Which of 9 crystals of space group Im-3m has an elastic constant C11 of 306.7 GPa, within 10.0 GPa? Candidates are calculated one at a time with PBE in the unnamed code.

Earlier calculations already give the mean nearest-neighbour distance of every candidate, listed below.

| candidate | mean nearest-neighbour distance (Å) |
|---|---|
| In7Mo | 3.16 |
| Y3ScAu4 | 3.08 |
| InMo7 | 2.77 |
| Ta4Co7Ge6 | 2.49 |
| Au7W | 2.84 |
| Y3ScRh4 | 2.93 |
| Y3Mg4Sc | 3.25 |
| Y3ScHg4 | 3.19 |
| NbAu7 | 2.86 |

Previous data on crystals of space group Im-3m link a larger mean nearest-neighbour distance to a lower elastic constant C11 in most cases, and that steers which candidate comes next. First candidate: Y3Mg4Sc, with an elastic constant C11 of 53.6 GPa. With the value too low, Ta4Co7Ge6 comes next for its smaller mean nearest-neighbour distance of 2.49 Å, and it gives 300.2 GPa. That matches the target within tolerance, and the search ends with this crystal.